Our question: at what biaxial strain in the (001) plane does the volume per atom of FePt3 (P4/mmm) reach 14.536 Å³, within 0.010 Å³? We answer it with PBEsol calculations in VASP 6.6.1. Runs are possible at 0, +0.75, +1.5 and +2.25 %, and at no other setting.

Run one, at 0 %, gives 14.293 Å³.

So far the value is too low. Since stretching a crystal usually gives it more volume, the search moves to +0.75 %. That run gives 14.378 Å³.

From a straight line through the last two results, we expect the target near +2.14 %. The nearest setting on offer is +2.25 %. There we get 14.536 Å³.

This is close enough to the target of 14.536 Å³. We stop here.